Take 11 crystals of three elements. We're looking for a maximum zone-centre phonon frequency without LO shift of 425.85 cm⁻¹, to within 20.00 cm⁻¹. We compute one candidate at a time, with BLYP in SIESTA.

First, the volume per atom of each candidate. These come from earlier calculations.

| candidate | structure | volume per atom (Å³) |
|---|---|---|
| Sr3MgO | Pm-3m | 30.718 |
| CaZrSb2 | R-3m | 29.968 |
| GaAl3N4 | P-4m2 | 11.287 |
| ZrRuC | P-62m | 13.382 |
| ZrSiO4 | Cmmm | 10.891 |
| PbTiO3 | cubic perovskite | 12.915 |
| Ca3MgO | Pm-3m | 25.051 |
| TiSiO4 | Cmmm | 9.663 |
| Mg3ZnN | Pm-3m | 16.142 |
| Ba3MgO | Pm-3m | 36.597 |
| Sc3InB | Pm-3m | 21.306 |

We look at earlier results for crystals of three elements. Those with a larger volume per atom mostly show a lower maximum zone-centre phonon frequency without LO shift. So we choose with that in mind.

Let's begin with CaZrSb2. We get 171.90 cm⁻¹. The value is too low, so we move to a smaller volume per atom. We take Ca3MgO (25.051 Å³) and get 239.21 cm⁻¹. Linear estimate: a volume per atom of about 11.417 Å³. Closest remaining: GaAl3N4, at 11.287 Å³. Value: 783.94 cm⁻¹. Draw a straight line through the last two results. Target at a volume per atom of about 20.335 Å³. So we take Sc3InB, whose volume per atom is 21.306 Å³. That gives 419.75 cm⁻¹. This crystal fits. The search ends here.